## Finding the biaxial strain in the (0001) plane that gives GaP (R-3m) the wanted mean nearest-neighbour distance

We want to find the biaxial strain in the (0001) plane at which GaP (R-3m) has a mean nearest-neighbour distance of 2.3379 Å, within 0.0020 Å. The runs are done with MACE-MPA-0 in MACE 0.3.16. Keep in mind that calculations are available only at 0, +1.2, +2.4 and +3.6 %, so the answer has to be one of these settings.

A first run at 0 % gives 2.3017 Å. So far the result is too low. Recall that stretching a crystal usually moves its atoms apart. Following that, we try +1.2 % next and obtain 2.3139 Å. Drawing a straight line through the last two results, we expect the target at about +3.6 %. The nearest setting we can use is +3.6 %, and it gives 2.3371 Å. That is close enough to the target of 2.3379 Å, and the search ends after three runs.